### Among crystals that contain silver: finding a crystal with a given Young's modulus

Among 8 crystals that contain silver, we looked for one with a Young's modulus of 24.5 GPa, within 0.8 GPa. The Young's modulus was calculated with PBE+D3 in SIESTA 5.4.2, candidate by candidate. We started from earlier results. The table gives the mean nearest-neighbour distance for each candidate.

| candidate | structure | mean nearest-neighbour distance (Å) |
|---|---|---|
| Na2Ag2TeSe | P4mm | 2.909 |
| CsAgF2 | P4/mmm | 2.786 |
| Li2Ag2TeSe | P4mm | 2.744 |
| NaAgBrCl | R3m | 2.835 |
| InAgTeS | I2_12_12_1 | 2.600 |
| K2Ag2TeSe | P4mm | 3.052 |
| In2Ag3BiO6 | C2/m | 2.147 |
| InAgI4 | P2/m | 2.974 |

We relied on a trend seen in crystals that contain silver. Where the mean nearest-neighbour distance was larger, the Young's modulus was mostly lower. The next candidate was picked on that basis.

First came CsAgF2. Its Young's modulus was 31.1 GPa.

Too high. The next candidate needed a larger mean nearest-neighbour distance. InAgI4 had 2.974 Å and gave 24.6 GPa.

This crystal met the target of 24.5 GPa. The search ended.